## Identifying, among crystals of three elements, a crystal with a given bulk modulus

Which of 11 crystals of three elements comes to a bulk modulus of 123.92 GPa, within 5.00 GPa, was determined through successive SevenNet-0+D3(BJ) calculations in SevenNet, one candidate per run.

The formation energy of each candidate is known from earlier calculations and is listed in the following table.

```
candidate,structure,formation energy (eV/atom)
In3BiO6,R3,-1.5734
LuGaO3,C2/m,-2.8847
AlIn3O6,R3,-1.9927
Zr3HfS8,P-43m,-1.5524
KNbO3,R3m,-2.5376
Ge3CO8,C2,-1.5007
In5Sb4As,Imm2,-0.0574
Y3NbO7,Cmcm,-3.3668
Sc5GaN6,C2/m,-1.8131
CsPbI3,cubic perovskite,-1.2711
In4Se3S,P3m1,-0.5225
```

In earlier results for crystals of three elements, the bulk modulus mostly falls as the formation energy rises, and this relation guided which candidate came next.

The initial candidate, AlIn3O6, has a calculated bulk modulus of 165.59 GPa. Since the value exceeds the target, the next candidate is Ge3CO8, whose formation energy is higher at −1.5007 eV/atom. Its result is 33.96 GPa. A straight line through the last two results puts the target at a formation energy of about −1.8369 eV/atom. Of the remaining candidates, Sc5GaN6 comes closest with −1.8131 eV/atom, and it gives 220.03 GPa. Drawing a straight line through the last two points suggests a formation energy of roughly −1.6517 eV/atom, and In3BiO6, at −1.5734 eV/atom, is the closest candidate left. Its value is 135.71 GPa. According to a linear estimate, the target corresponds to a formation energy of about −1.5399 eV/atom. The candidate closest to this among those left is Zr3HfS8 (−1.5524 eV/atom), with a result of 124.91 GPa. Its result meets the target of 123.92 GPa within the tolerance, which identifies it as the crystal sought.